The target is a Grüneisen parameter of 0.59, within 0.01, among 8 crystals of space group P-43m that contain oxygen. Each candidate is calculated in turn with PBEsol, using VASP. From earlier calculations, the bulk modulus of every candidate is already known:

```
candidate  bulk modulus (GPa)
Zn4SeO3                114.01
Zn4TeO3                102.28
Mg3ZnO4                127.28
Zn4S3O                  89.80
Zn4Se3O                 77.48
Zn4SO3                 122.44
Zn4Te3O                 62.80
MgZn3O4                138.60
```

Among crystals of space group P-43m that contain oxygen, a higher bulk modulus has mostly gone with a smaller Grüneisen parameter in earlier results, and the search uses this to choose.

1. A first calculation, for Zn4TeO3, yields 1.06.
2. Too high a value calls for a higher bulk modulus. The candidate MgZn3O4, with 138.60 GPa, is calculated next and gives 0.59.

With this result, the crystal sought has been found, and the search stops after two runs.